**Screening crystals that contain sulfur for a target effective hole mass**

Among 10 crystals that contain sulfur, I am looking for one with an effective hole mass of 0.44 mₑ, within 0.06 mₑ. I calculate the effective hole mass one candidate at a time with AM05 in SIESTA 5.4.2. Earlier calculations already provide the minimum direct gap of each candidate. I list these values here.

```
candidate   structure  minimum direct gap (eV)
SrCu2S2        I4/mmm                     1.04
Cd2SeS          P-4m2                     0.94
CaSO4          I4_1/a                     5.93
Mg4Te2SeS        C2/m                     0.55
Mg3PbSe2S2       Cmmm                     2.19
Cs2TaAgS4        Fddd                     2.68
PbS         rock salt                     0.42
Na2AlGaS4         I-4                     3.17
Cu4SiGeS6          P1                     0.48
Li8SeS3         Pm-3m                     3.10
```

Earlier results for crystals that contain sulfur indicate that the effective hole mass tends to be larger when the minimum direct gap is larger, so I chose candidates with this in mind. The first candidate is CaSO4, with an effective hole mass of 4.49 mₑ. The value is above the target. I therefore chose Cu4SiGeS6, with its smaller minimum direct gap of 0.48 eV, and got 0.41 mₑ. This is the crystal I was looking for, so the search ends after two runs.